The question for BaSe (rock salt) is at which pressure its minimum direct gap reaches 2.11 eV, within 0.01 eV. We answer it with PBE+D3(BJ) calculations in Quantum ESPRESSO. Runs exist for 0, 0.5, 1 and 1.5 GPa and for no other settings, so the question has to be answered on this grid.

We start at 1.5 GPa and obtain 2.06 eV.

Since the first run, made at the end of the range, gave a value that was too low, every setting that could raise it lies on the same side. We take 0.5 GPa next and find 2.11 eV. This result is close enough to the target of 2.11 eV, and the search stops after two runs.